Setting the biaxial strain in the (001) plane to reach a wanted density for BaClF (P4/nmm)

Here is a search problem. For BaClF (P4/nmm), at which biaxial strain in the (001) plane does the density come to 4.724 g/cm³ within 0.004 g/cm³? The runs use PBEsol in VASP 6.6.1. Only the settings 0, +0.75, +1.5 and +2.25 % are open to us, so we work with these.

Our first try is at +1.5 %, and it comes out at 4.663 g/cm³. The current value is too low, and stretching a crystal usually lowers its density. Both together point to +0.75 % as the next setting. Running it gives 4.692 g/cm³. From the last two results, a straight line suggests about −0.08 %. So we try 0 %, the nearest available setting. The result is 4.722 g/cm³. That is close enough to the target of 4.724 g/cm³, and we can stop.